## Selection among crystals of space group P2/m of a crystal with a prescribed Young's modulus

A Young's modulus of 243.65 GPa, within 9.00 GPa, is to be found among 10 crystals of space group P2/m. Calculations with PET-OMat-S in UPET 0.3.1 are carried out for one candidate at a time.

From earlier calculations, the mean nearest-neighbour distance is known for each of the candidates. The table below gives these values.

```
candidate    mean nearest-neighbour distance (Å)
BaSrCd4Sb4                                  3.04
Mn2FeNi                                     2.50
Al5Ni                                       2.64
NiPdIrRuSi8                                 2.41
InCuAu2Sn4                                  2.74
Zr2CrMo5N8                                  2.16
ZrNb7N8                                     2.20
AlIn5Ni2                                    2.76
CoOsSb4                                     2.58
Ir3WO8                                      1.99
```

Earlier results for crystals of space group P2/m show that those with a larger mean nearest-neighbour distance mostly have a lower Young's modulus. This is used to guide the choice of candidates. The first candidate is Mn2FeNi, for which a Young's modulus of 211.79 GPa is obtained. To raise the result, a crystal with a smaller mean nearest-neighbour distance is required, and NiPdIrRuSi8, with 2.41 Å, is selected. It gives 91.07 GPa. The result for NiPdIrRuSi8 moved away from the target, contrary to the rule of thumb, so the mean nearest-neighbour distance evidently does not account for everything. The search is continued. A crystal with a smaller mean nearest-neighbour distance is needed because the last value is too low. The choice falls on Ir3WO8 (mean nearest-neighbour distance 1.99 Å), which gives 244.86 GPa. Since this value lies within the tolerance, the crystal is identified as the one that was sought, three runs having been made in all.